Which of these 11 crystals that contain tin has a minimum direct gap of 0.9 eV, within 0.2 eV? The minimum direct gap is calculated with HSE06 in VASP 6.6.1, one candidate at a time. Before these calculations, all structures had been relaxed with PBEsol. The table below gives the known mean atomic mass of each candidate.

| candidate | structure | mean atomic mass (u) |
|---|---|---|
| SnSiO4 | P2_1/c | 35 |
| BaTi2SnO6 | Amm2 | 45 |
| Sr2ZrSnO6 | I4/m | 48 |
| TiGe2SnO6 | P4/mmm | 41 |
| SrAl2SnO6 | R32 | 36 |
| Sn4PbSe5 | I4/mmm | 108 |
| Si4Ge7Sn | P3m1 | 62 |
| Mg4Si2GeSnO12 | P1 | 27 |
| ZnSnP2 | I-42d | 62 |
| Li2SnN2 | P-3m1 | 32 |
| SnC | zinc blende | 65 |

Since earlier results for crystals that contain tin show a higher mean atomic mass mostly going with a smaller minimum direct gap, the search follows that pattern when choosing candidates.

First up is ZnSnP2. Its minimum direct gap comes out at 1.8 eV. The result is above the target, so the next candidate should have a higher mean atomic mass. SnC, with 65 u, comes out at 1.7 eV. That is too high, so next comes a crystal with a higher mean atomic mass: Sn4PbSe5, at 108 u. It gives 0.2 eV. This search comes up empty. The results from three runs and the selection rule put the wanted mean atomic mass between 65 u and 108 u, and no remaining candidate has a value in that span. For reference, the closest was Sn4PbSe5 at 0.2 eV.